At what share of Si replaced by Hf does the band gap of Si2GeN4 (Pm) come to 3.50 eV, within 0.10 eV? Calculations with PBEsol in VASP 6.6.1 answer this. The available settings are limited to 0, 25, 50, 75 and 100 %.

The first run, at 50 %, gives 1.99 eV. The result falls short of the target, but one point alone gives no direction. A second run at 25 % yields 2.50 eV. The change helped but fell short, so we continue in the same direction to 0 %, which yields 3.52 eV. This is close enough to the target, and no further runs are needed. An interpolation between the runs puts exactly 3.50 eV at about 0.5 %.

The following table gathers every run described so far, listed in the order they were made.

| share replaced (%) | band gap (eV) |
|---|---|
| 50 | 1.99 |
| 25 | 2.50 |
| 0 | 3.52 |